The effective electron mass of 11 crystals that contain oxygen is calculated one by one with vdW-DF-cx in SIESTA 5.4.2 until one comes within 0.020 mₑ of 1.747 mₑ. The crystal structures had been relaxed with PBE before these calculations. The following table lists the band gap of each candidate, taken from earlier calculations.

| candidate | structure | band gap (eV) |
|---|---|---|
| CaGa2Si2O8 | P-3c1 | 3.79 |
| Ge3SnO8 | Immm | 0.60 |
| ZrHfSnO6 | P3m1 | 2.33 |
| SrPbO3 | Imma | 0.44 |
| HfCd2PbO6 | I4/m | 0.58 |
| Hf2In2O7 | C2/m | 2.53 |
| LuGaIn2O6 | R3 | 1.84 |
| MgHfO3 | R3m | 1.94 |
| LaY7H8O8 | P4mm | 1.96 |
| TiSnPb2O6 | Pmm2 | 1.71 |
| LaYTa2O8 | P2 | 3.86 |

For crystals that contain oxygen, earlier results indicate that the band gap and the effective electron mass tend to rise together: a larger band gap mostly means a larger effective electron mass. The choice of candidates follows this.

The first candidate is MgHfO3, and its effective electron mass comes out as 0.394 mₑ.

The result is too low. Turning to a larger band gap, the next candidate is LaYTa2O8 (3.86 eV), which gives 1.758 mₑ.

This matches the target of 1.747 mₑ, so the search stops with this crystal.